Task: find the strain along [11-20] under uniaxial stress that gives SnC (P6_3mc) a density of 6.89 g/cm³, within 0.01 g/cm³. The answer comes from LDA calculations done in VASP. Only -1.6, -0.8, 0, +0.8 and +1.6 % are possible as settings for the runs.

Starting at 0 %, the calculation gives 6.86 g/cm³.

The current result is too low, and stretching a crystal usually lowers its density. The search therefore continues with −1.6 %, which gives 6.92 g/cm³.

A straight line through the last two points crosses the target at about −0.80 %. Of the available settings, −0.8 % is nearest. It gives 6.89 g/cm³.

This result is close enough to the target, so no further run is needed.

The runs above are gathered in one table, in the order of calculation.

```
strain (%),density (g/cm³)
0,6.86
-1.6,6.92
-0.8,6.89
```